Goal: find among 12 crystals that contain zinc a crystal whose density is 5.15 g/cm³, within 0.10 g/cm³. Each candidate was calculated separately with PBE in VASP 6.6.1.

For each candidate, the mean atomic mass was known beforehand:

| candidate | mean atomic mass (u) |
|---|---|
| ZnAs (Pbca) | 70 |
| Zn2CdNiO4 (Cm) | 46 |
| MgZn2Cd2S5 (C2/m) | 54 |
| GdZnHgPt (F-43m) | 155 |
| Zn2PbAsP (P4mm) | 89 |
| MgZn2O3 (P3m1) | 34 |
| Zn3Cd3P4 (P-43m) | 66 |
| Mg2Zn (C2/c) | 38 |
| MgZn4SnO6 (Cm) | 42 |
| Zn3CdTe4 (R3m) | 102 |
| Li2ZnSiGeO6 (P2) | 25 |
| ZnCd3Se4 (Pmm2) | 90 |

We used a trend from earlier results for crystals that contain zinc: those with a higher mean atomic mass mostly have a higher density.

1. For ZnAs, the first candidate, the result was 5.78 g/cm³.
2. Since the result was too high, we chose Zn3Cd3P4, with a lower mean atomic mass (66 u). Its result was 5.10 g/cm³.

This was the crystal we were looking for, so the search ended after two runs.